# Screening of films with (100) faces that contain boron for a target density of states near the Fermi level

We sought, among 12 films with (100) faces that contain boron, a crystal with a density of states near the Fermi level of 0.47 states/eV per atom, within 0.01 states/eV per atom. The density of states near the Fermi level was calculated for one candidate at a time with PBE in the unnamed plane-wave code.

The table below gives the mean nearest-neighbour distance of each candidate, taken from earlier calculations.

```json
[
  {"candidate": "TiFeB2(100)", "crystal structure": "Pmn2_1", "film": "4.5 Å", "mean nearest-neighbour distance (Å)": 1.964},
  {"candidate": "ZrTi3B2C2(100)", "crystal structure": "–", "film": "9 Å, Zr at the surface", "mean nearest-neighbour distance (Å)": 2.019},
  {"candidate": "LuNi2B2C(100)", "crystal structure": "I4/mmm", "film": "6.9 Å", "mean nearest-neighbour distance (Å)": 1.825},
  {"candidate": "Ti3MnB2C2(100)", "crystal structure": "–", "film": "9 Å, Mn at the surface", "mean nearest-neighbour distance (Å)": 1.972},
  {"candidate": "Ni2B(100)", "crystal structure": "I4/mcm", "film": "5.0 Å", "mean nearest-neighbour distance (Å)": 1.969},
  {"candidate": "ScNbB2(100)", "crystal structure": "Pmn2_1", "film": "6.3 Å", "mean nearest-neighbour distance (Å)": 2.048},
  {"candidate": "Mn2AlB2(100)", "crystal structure": "Cmmm", "film": "5.8 Å", "mean nearest-neighbour distance (Å)": 2.007},
  {"candidate": "FeNiB2(100)", "crystal structure": "I-4m2", "film": "5.9 Å", "mean nearest-neighbour distance (Å)": 1.918},
  {"candidate": "HfTi3B2C2(100)", "crystal structure": "–", "film": "9 Å, Hf at the surface", "mean nearest-neighbour distance (Å)": 2.020},
  {"candidate": "FeCoB2(100)", "crystal structure": "Pmn2_1", "film": "6.0 Å", "mean nearest-neighbour distance (Å)": 1.927},
  {"candidate": "Ti2BC(100)", "crystal structure": "–", "film": "9 Å, Ti at the surface", "mean nearest-neighbour distance (Å)": 2.006},
  {"candidate": "AlBP2(100)", "crystal structure": "C2/m", "film": "5.9 Å", "mean nearest-neighbour distance (Å)": 2.011}
]
```

Earlier results for films with (100) faces that contain boron show that those with a larger mean nearest-neighbour distance mostly have a lower density of states near the Fermi level, and this trend was used to guide the choice of candidates.

Starting with Ni2B(100), the calculated density of states near the Fermi level is 0.64 states/eV per atom. The value lies above the target. The next candidate, ScNbB2(100), has a larger mean nearest-neighbour distance of 2.048 Å and yields 0.47 states/eV per atom. This is the crystal sought, identified after two runs.